Target effective hole mass: candidates from crystals of three elements

Runs with BLYP in VASP are made on 10 crystals of three elements, one candidate at a time, to find one with an effective hole mass of 0.335 mₑ to within 0.080 mₑ. These runs used structures relaxed previously with PBEsol. Earlier calculations give the following values of minimum direct gap for the candidates.

```
candidate  structure  minimum direct gap (eV)
YCuSe2        P2_1/c                     0.95
Al5Ga2As7         C2                     1.48
Ga5AsP4          R3m                     1.29
Al5AsP4          R3m                     2.44
AlIn3O6           R3                     2.08
ZrSi3O8         P3m1                     4.56
PbTeO3        P2_1/m                     2.37
Si3SnO8         P3m1                     3.17
Li5BrCl4        R-3m                     5.43
Si3GeO8         P3m1                     4.78
```

For crystals of three elements, earlier data show a larger effective hole mass mostly accompanying a larger minimum direct gap. That trend informs which candidate comes next.

Starting with ZrSi3O8: 1.721 mₑ. Too high. Moving to a smaller minimum direct gap, we try PbTeO3 (2.37 eV), which gives 1.307 mₑ. Since that is too high, YCuSe2 is run next for its smaller minimum direct gap (0.95 eV). It gives 0.321 mₑ. This is the crystal we were looking for, so the search stops here.